We want to find the share of Ge replaced by C at which Si8Ge3Sn (Cm) has a maximum zone-centre vibration frequency of 679.1 cm⁻¹, within 2.0 cm⁻¹. The runs are done with r2SCAN, using the unnamed code. We should keep in mind that runs can only be made at the following settings: 0, 33.3, 66.7 and 100 %.

At 0 %, the starting point, the result is 498.1 cm⁻¹. The first run used a setting at one end of the available range, and its value came out too low. Only settings on one side remain, so the next run uses 66.7 %. It gives 679.6 cm⁻¹. The result is close enough to the target of 679.1 cm⁻¹, and no further runs are needed. Interpolated between the runs, the exact value of 679.1 cm⁻¹ would lie near 66.5 %.